### Searching crystals of space group C2/m for a wanted Debye temperature

Here is how I searched 11 crystals of space group C2/m for a Debye temperature of 514.3 K, within 10.0 K. The runs used MACE-MPA-0+D3(BJ) in MACE, one candidate at a time. Below is what earlier calculations give for the volume per atom of each candidate.

\begin{tabular}{lr}
\hline
candidate & volume per atom (Å³) \\
\hline
LaAlCu2O4 & 13.600 \\
Ce3SnO8 & 12.839 \\
Y2Sc2AlN5 & 11.963 \\
Sc2Se3 & 23.358 \\
MgZn4O5 & 9.839 \\
Sr2TaBiO6 & 14.972 \\
Mg2Ge3O8 & 10.498 \\
CaMg2Hg3O6 & 14.660 \\
LaAlAg2O4 & 14.785 \\
LaAlAu2O4 & 14.553 \\
LaSc4InN6 & 12.562 \\
\hline
\end{tabular}

Earlier results for crystals of space group C2/m show that those with a larger volume per atom mostly have a lower Debye temperature. I used that to pick the next candidate.

Sc2Se3 came first, with a result of 288.1 K. Too low. Next was LaAlAg2O4, with a smaller volume per atom of 14.785 Å³. The result was 326.9 K. That falls short. A crystal with a smaller volume per atom should help, so I ran Mg2Ge3O8, whose volume per atom is 10.498 Å³. It gave 509.8 K. Mg2Ge3O8 hits the target at 509.8 K, after three runs.